Selecting from crystals that contain indium for a required band gap

We look for a crystal with a band gap of 1.5 eV, give or take 0.1 eV, among 14 crystals that contain indium. Each candidate is calculated in turn with HSE06 in VASP. We took the structures as relaxed with PBE and did not relax them again.

We start from the known mean atomic mass of each candidate, listed here.

\begin{tabular}{lr}
\hline
candidate & mean atomic mass (u) \\
\hline
ScInCdC2 (P-4m2) & 59.24 \\
InP (rock salt) & 72.90 \\
MgIn2S4 (spinel) & 54.60 \\
Sc2AlInN4 (Cmmm) & 35.97 \\
NaMn2InS4 (I-42m) & 46.99 \\
YSc8InN10 (P-1) & 35.17 \\
Y3Sc4InN8 (Pm) & 42.09 \\
InAlSb2 (R3m) & 96.33 \\
InBBiP (Pmm2) & 91.40 \\
AlIn4Sb5 (I-4) & 109.51 \\
InBi (wurtzite) & 161.90 \\
AlIn2Sb3 (I-4m2) & 103.65 \\
Y2InN3 (Immm) & 55.78 \\
In4SbAs3 (P-43m) & 100.73 \\
\hline
\end{tabular}

In crystals that contain indium, as earlier results show, the band gap mostly decreases as the mean atomic mass becomes higher. This served as our guide in the search. We start with InAlSb2, which gives 0.9 eV. Since the value is too low, the next choice is InP, with a lower mean atomic mass of 72.90 u. Its result is 0.0 eV. Here the result for InP went against the trend in mean atomic mass, moving away from the target. We take this into account and continue. Since the value is too low, the next choice is YSc8InN10, with a lower mean atomic mass of 35.17 u. Its result is 1.5 eV. That matches the target of 1.5 eV, and the search stops after three runs.